At which pressure does the lattice parameter a of MgZn4O5 (R3m) come to 3.2122 Å, within 0.0060 Å? This question is answered here with MACE-MPA-0+D3(BJ) calculations in MACE. Only the settings 0, 5, 10 and 20 GPa were available for the runs.

The first run, at 0 GPa, gives 3.2490 Å. It is known that pressure usually shortens the lattice parameters. As the current value was too high, this pointed towards 10 GPa, and that run returned 3.1815 Å. A straight line through the last two runs reaches the target at about 5.5 GPa, so the next run was made at the nearest available setting, 5 GPa, which gives 3.2129 Å. That is within the tolerance, so this run concluded the search.